To answer at which thickness of a film with (110) faces the work function of CuAu (P4/mmm) reaches 4.966 eV within 0.010 eV, runs with PBE in Quantum ESPRESSO 7.5 are carried out. Only the settings 4, 6.1, 8.1 and 10.1 Å were available for the runs.

First, 10.1 Å is tried, giving 4.816 eV. Because the opening run already used the outermost setting and came out too low, the search could move in one direction only. The next run used 8.1 Å, with the result 4.928 eV. Moving on in the same direction, the next run is at 4 Å and gives 5.014 eV. Between 4 Å and 8.1 Å the target must be reached, so a run is made at 6.1 Å, giving 4.971 eV. The tolerance is satisfied at this point, which concludes the search.